Calculations with LAK in VASP 6.6.1 were made for one candidate after another, to find among 12 films with (100) faces that contain oxygen one with an ionisation energy of 8.4 eV within 0.2 eV. The geometries used here came from an earlier relaxation with PBE. Before the search, the band gap of each candidate was known from earlier calculations. The values were these.

| candidate | crystal structure | film | band gap (eV) |
|---|---|---|---|
| CaPbO2(100) | Pmma | 4.9 Å | 2.5 |
| SiO2(100) | P4_32_12 | 5.1 Å | 6.3 |
| SiGeO4(100) | C2 | 4.2 Å | 4.9 |
| Nb2O5(100) | C2/m | 19.4 Å | 1.9 |
| MgPbO2(100) | P4/nmm | 9.6 Å | 1.5 |
| TiSnPb2O6(100) | I4/m | 11.4 Å | 2.5 |
| CO2(100) | P4_12_12 | 8.2 Å | 5.8 |
| TiO2(100) | C2/m | 5.9 Å | 3.8 |
| LaAlO3(100) | I4/mcm | 10.8 Å | 4.3 |
| BaSeO4(100) | Pnma | 13.7 Å | 4.2 |
| Y2Si3N4O3(100) | P-42_1m | 3.8 Å | 3.0 |
| AlGaO3(100) | C2/m | 17.7 Å | 3.8 |

In earlier results for films with (100) faces that contain oxygen, those with a larger band gap had mostly shown a higher ionisation energy. The candidates were selected on this basis.

The first candidate, MgPbO2(100), gave an ionisation energy of 5.1 eV. This was too low, so a crystal with a larger band gap came next: BaSeO4(100), with 4.2 eV. It gave 6.1 eV. The result fell short of the target, and SiO2(100), whose band gap was 6.3 eV, was chosen for its larger band gap. It gave 9.0 eV. The linear estimate from the last two results pointed to a band gap of about 5.9 eV, and CO2(100), whose band gap was 5.8 eV, came closest of the remaining crystals. It gave 9.9 eV. CO2(100) did not follow the expected trend. Its result lay further from the target, showing that more than the band gap mattered, and the search continued from there. A result that high called for a smaller band gap. The next candidate, LaAlO3(100), with a band gap of 4.3 eV, gave 6.5 eV. A straight line through the last two results put the target at a band gap of about 5.1 eV. Of the remaining candidates, SiGeO4(100) (4.9 eV) came nearest and gave 8.6 eV. With this result, the crystal that had been sought was found after six runs.